## A screen of crystals that contain niobium for a chosen density of states near the Fermi level

This search asks which of 8 crystals that contain niobium reaches a density of states near the Fermi level of 0.32 states/eV per atom, within 0.01 states/eV per atom. The density of states near the Fermi level is computed for a single candidate at each step, with PBEsol in ABINIT. For each candidate, the mean nearest-neighbour distance is known from earlier calculations and appears below.

```
candidate         mean nearest-neighbour distance (Å)
NbN (P-62m)                                    2.0758
YNbSi4 (I4/mmm)                                2.6316
NbSiC2 (R3m)                                   1.9533
Ta3Nb (Cmmm)                                   2.8366
NbO2 (rutile)                                  2.0116
TiNbRhMo (F-43m)                               2.7109
Nb3VN4 (P-6m2)                                 2.1477
NbC (rock salt)                                2.2260
```

For crystals that contain niobium, earlier results suggest a simple guide: a larger mean nearest-neighbour distance usually comes with a higher density of states near the Fermi level.

The search begins with Nb3VN4, which gives 0.27 states/eV per atom. With the result below the target, the next choice is YNbSi4, which has a larger mean nearest-neighbour distance of 2.6316 Å. Its result is 0.57 states/eV per atom. The last two results, joined by a straight line, call for a mean nearest-neighbour distance of about 2.2283 Å. We take NbC, the nearest remaining match at 2.2260 Å, and get 0.36 states/eV per atom. This search ends without a hit. The guiding rule, together with the three runs made, suggests a mean nearest-neighbour distance somewhere from 2.1477 Å to 2.2260 Å, yet every candidate left to try sits outside that range. The nearest value came from NbC, at 0.36 states/eV per atom.